A screen of crystals that contain magnesium by band gap

Which of 10 crystals that contain magnesium had a band gap of 3.39 eV, within 0.08 eV? The band gap was calculated for one candidate at a time with PBE in VASP 6.6.1.

Previous calculations supplied the starting point, namely the mean nearest-neighbour distance of each candidate, listed here.

| candidate | mean nearest-neighbour distance (Å) |
|---|---|
| MgZrCu2O4 (P-6m2) | 2.0744 |
| Mg3Zn2Hg3S8 (C2/m) | 2.4137 |
| Mg4HfGeO8 (P3m1) | 1.9172 |
| Mg2PBr (R-3m) | 2.6936 |
| Mg3Cd3P4 (P-42m) | 2.6311 |
| MgAg4Ge (P-6m2) | 2.7416 |
| Li2MgNb2O7 (I4/mmm) | 2.0272 |
| MgHfO3 (P4/mbm) | 2.1075 |
| MgZn4O5 (I-4m2) | 1.9987 |
| Y2MgNiAg (Cmmm) | 2.8249 |

The choice of candidates drew on a pattern seen earlier in crystals that contain magnesium: where the mean nearest-neighbour distance was larger, the band gap was mostly smaller.

First came Y2MgNiAg, and its band gap turned out to be 0.00 eV. With the result too low, the next pick was Mg4HfGeO8, whose mean nearest-neighbour distance was smaller at 1.9172 Å. It gave 3.38 eV. That was close enough to 3.39 eV, so this crystal was the one the search had been looking for. It took two runs.